Which of the 12 films with (001) faces has an electron affinity of 3.456 eV, to within 0.060 eV? Calculations with PBEsol in GPAW 26.7.0 with local orbitals answer this, taking one candidate at a time.

The band gap of each candidate is known from earlier calculations and is listed below.

```
candidate     crystal structure    film  band gap (eV)
SnTe(001)             rock salt   9.4 Å          0.250
ZrO2(001)                  Pnma   9.7 Å          3.283
AgF(001)              rock salt   4.9 Å          0.198
PtP2(001)                  Pa-3   5.7 Å          0.512
TiO2(001)                  C2/m  18.8 Å          2.434
MgS(001)              rock salt   5.2 Å          3.257
ZrTiO4(001)                C2/m  13.0 Å          2.958
HfO2(001)                P2_1/c  10.4 Å          3.649
PbSe(001)             rock salt  12.3 Å          0.878
SiO2(001)                rutile   4.0 Å          1.888
TiCu4S4(001)              I-42m  20.9 Å          0.953
HfTiO4(001)                C2/m  12.9 Å          3.062
```

Rule from earlier results, limited to films with (001) faces: a larger band gap mostly goes with a smaller electron affinity. This rule guides the choice.

AgF(001) is calculated first. Its electron affinity is 5.657 eV. Since the value lies above the target, HfO2(001) is chosen for its larger band gap of 3.649 eV. It yields 3.511 eV. This crystal is the one sought, and the search ends after two runs.